**Finding the strain along [100] under uniaxial stress that gives TaNbCN (Pm) a chosen transverse strain**

For TaNbCN (Pm), we look for the strain along [100] under uniaxial stress at which the transverse strain equals -0.6 % within 0.1 %. Each run uses PBEsol in Quantum ESPRESSO. The calculations cover only the settings -3, -1.5, +1.5 and +3 %.

At -3 %, the starting point, the calculation yields 1.1 %. The value so far is too high. Since a crystal that is stretched in one direction usually shrinks across it, the next run moves to +1.5 %, which gives -0.6 %. The result is close enough to the target of -0.6 %, so no further run is needed.